Searching crystals that contain calcium for a target bulk modulus

The task is to find, among 12 crystals that contain calcium, a crystal whose bulk modulus is 75.35 GPa within 1.00 GPa. Each candidate is calculated in turn with PET-OMAD-S, using UPET. The volume per atom of every candidate is already known from earlier calculations. The table lists these values.

| candidate | volume per atom (Å³) |
|---|---|
| CaF2 (Pnma) | 12.2 |
| Ca6As2Br3Cl3 (P-4m2) | 27.5 |
| Ca2As (I4/mmm) | 26.4 |
| CaCd2As2 (P-3m1) | 23.5 |
| SrCa7 (P-6m2) | 41.9 |
| CaMg3S4 (Pm-3m) | 18.8 |
| CaCd3F8 (Pm-3m) | 13.1 |
| Ca2Mg3CdSb4 (Cm) | 27.7 |
| CaAsP2 (C2/m) | 20.3 |
| Ca2ZnH6 (I4/mmm) | 9.6 |
| Sr5CaBi2N2 (I4/mmm) | 26.8 |
| CaAlSiH (P3m1) | 16.7 |

Guide for the search: in earlier results for crystals that contain calcium, a larger volume per atom mostly came with a lower bulk modulus.

1. For the first candidate, Ca2As, the result is 41.21 GPa.
2. The result is too low. With a smaller volume per atom of 12.2 Å³, CaF2 is next and gives 75.86 GPa.

Its value matches the target of 75.35 GPa within the tolerance, so this is the crystal we were looking for.